# Reaching a target density in Hf2CN4 (P-3m1) by adjusting the biaxial strain in the (0001) plane

The question is at which biaxial strain in the (0001) plane the density of Hf2CN4 (P-3m1) reaches 8.204 g/cm³, within 0.020 g/cm³. Calculations with HSE06 in the unnamed code are used to answer it. Runs can be carried out at 0, +1, +2 and +3 %, and at no other setting.

A first run at +2 % gives 7.979 g/cm³.

The value so far is too low. It is known that stretching a crystal usually lowers its density. The next run therefore uses +1 %, which gives 8.085 g/cm³.

A linear estimate based on the two most recent runs gives about -0.1 %. The nearest setting available is 0 %, and the result there is 8.194 g/cm³.

This meets the target of 8.204 g/cm³ within the tolerance. Three runs were needed in total.